Here I looked for the pressure that gives CoNiPt2Si2 (R3m) a lattice parameter a of 4.068 Å, allowing a deviation of 0.003 Å. All runs used r2SCAN in VASP. One thing to be aware of is that the setting cannot be varied freely. Runs are possible at 0, 3, 6 and 12 GPa and at no other values.

I started at 0 GPa, which gives 4.084 Å.

The current result is too high, and pressure usually shortens the lattice parameters. Putting those two together, the next setting to try was 3 GPa. It gave 4.066 Å. This is close enough to the target of 4.068 Å, and the search ends after two runs.